Choice of share of Bi replaced by As for a required density in Ca4Bi2O (I4/mmm)

This memo tracks a search on Ca4Bi2O (I4/mmm). The share of Bi replaced by As is varied until the density is 3.9 g/cm³ within 0.1 g/cm³. All runs use r2SCAN in VASP 6.6.1. The calculations cover 0, 25, 50, 75 and 100 %. No other settings are available.

Run 1 at 50 % gives 4.4 g/cm³.

The value is above target. To find the direction, we run at 25 %. Result: 4.9 g/cm³.

A straight line through the last two runs reaches the target at about 75 %. The nearest available setting is 75 %. It gives 3.9 g/cm³.

The result is close enough to 3.9 g/cm³. The search ends here, after three runs.